## Finding a crystal with a given volume per atom among crystals of three elements

This record follows a search through 15 crystals of three elements for a volume per atom of 25.7 Å³, within 0.4 Å³. Each candidate is calculated in turn with vdW-DF-C09, using SIESTA. The mean atomic mass of each candidate is already known and is listed below.

| candidate | structure | mean atomic mass (u) |
|---|---|---|
| ScAgGe | P-62m | 75.2 |
| Al2PN | R3m | 24.7 |
| CdAg2S2 | P-3m1 | 78.5 |
| AuO2F6 | P-1 | 38.1 |
| MgSnO2 | P4mm | 43.8 |
| Al3Cu2Ir | Fmm2 | 66.7 |
| LaGaAu | P6_3/mmc | 135.2 |
| TiAlNi2 | Heusler | 48.1 |
| Zr2GeO6 | C222 | 39.0 |
| InOF | Fddd | 49.9 |
| ZrWSe4 | P3m1 | 98.5 |
| BaCu2O2 | I4_1/amd | 59.3 |
| LiH2N | I-4 | 5.7 |
| HfTeS | P3m1 | 112.7 |
| Hf2CN4 | P-3m1 | 60.7 |

In earlier results for crystals of three elements, the volume per atom was mostly larger when the mean atomic mass was higher. The next candidate is chosen with this in mind. Starting with Al2PN, we obtain 15.3 Å³. The value lies below the target. The next candidate, ZrWSe4, has a higher mean atomic mass of 98.5 u and yields 22.1 Å³. Since the value falls short of the target, HfTeS was taken next because of its higher mean atomic mass of 112.7 u. The result is 25.4 Å³. This crystal is the one the search was for. It took three runs to find it.